We look for a crystal among 8 crystals of space group P-4m2 with a net spin moment per atom of 0.981 μB. A deviation of up to 0.030 μB is accepted. Each candidate is calculated separately with FLEUR at the LDA level. All calculations start from structures relaxed with PBE.

Earlier calculations cover the density of states near the Fermi level of each candidate. The values are collected in this table.

| candidate | DOS within 0.2 eV of the Fermi level (states/eV per atom) |
|---|---|
| TiNbO4 | 0.755 |
| Fe3Co3Pt2 | 1.100 |
| MnFeNi3Pd3 | 0.785 |
| Fe2Co3Ni3 | 0.845 |
| Fe2Ni3Pt3 | 0.984 |
| Fe3Pd3Pt2 | 1.004 |
| Fe3Ni3Pt2 | 1.077 |
| Mn3Fe3Pt2 | 1.872 |

Among crystals of space group P-4m2, a higher density of states near the Fermi level mostly goes with a larger net spin moment per atom. This comes from earlier results. It helps us pick the next candidate.

We start with Fe3Pd3Pt2. The result is 1.309 μB.

The result is above the target. The next candidate should have a lower density of states near the Fermi level. We take MnFeNi3Pd3, whose density of states near the Fermi level is 0.785 states/eV per atom, and get 1.172 μB.

Too high. We move to a lower density of states near the Fermi level and try TiNbO4 (0.755 states/eV per atom). The result is 0.134 μB.

The density of states near the Fermi level range left open by the search is 0.755 states/eV per atom to 0.785 states/eV per atom. This range follows from the results so far and the rule used to pick candidates. There are no untried candidates inside it. The search therefore ends here, after three runs. Of the crystals tried, MnFeNi3Pd3 came closest with 1.172 μB.